Calculations with MACE-MPA-0+D3(BJ) in MACE 0.3.16 are used to find the share of O replaced by Se that brings the mean nearest-neighbour distance of MgZnO2 (P-6m2) to 2.00 Å, within 0.01 Å. Calculations are available only at the following settings: 0, 16.7, 66.7, 83.3 and 100 %.

The first run, at 16.7 %, gives 2.02 Å. A second run is needed to find the direction, since the value is too high. At 83.3 % it gives 2.32 Å. The change moved away from the target. A run on the other side, at 0 %, gives 2.00 Å. The result meets the target of 2.00 Å within the tolerance, so no further run is needed. The search took three runs.